Which of 10 crystals of space group I4/mmm has a volume per atom of 22.92 Å³, within 0.50 Å³? Candidates are calculated one at a time with PBEsol in GPAW. The mean atomic mass of each candidate is already known and is listed below.

```
candidate   mean atomic mass (u)
YFe2Ge2                    69.17
CaCd2                      88.30
Ca2BeN2                    23.44
Sr2TiI2N2                  72.13
Zr2HfC3                    66.16
Ca2CuCl2O2                 35.23
GaIn2                      99.79
K2NiF4                     30.41
CsBrF                      77.27
Y2MgO4                     38.02
```

Earlier results for crystals of space group I4/mmm show that those with a higher mean atomic mass mostly have a larger volume per atom. This guides the choice among the candidates.

The search starts with CsBrF, which gives 29.98 Å³.

The value lies above the target. The next choice is Y2MgO4, with a lower mean atomic mass of 38.02 u. It gives 11.76 Å³.

Drawing a straight line through the last two results gives a mean atomic mass near 62.06 u. Zr2HfC3, with a mean atomic mass of 66.16 u, is the nearest candidate left and yields 12.55 Å³.

Since the value is too low, Sr2TiI2N2 is taken next for its higher mean atomic mass of 72.13 u. The result is 22.80 Å³.

The crystal therefore meets the target. No further candidates were examined.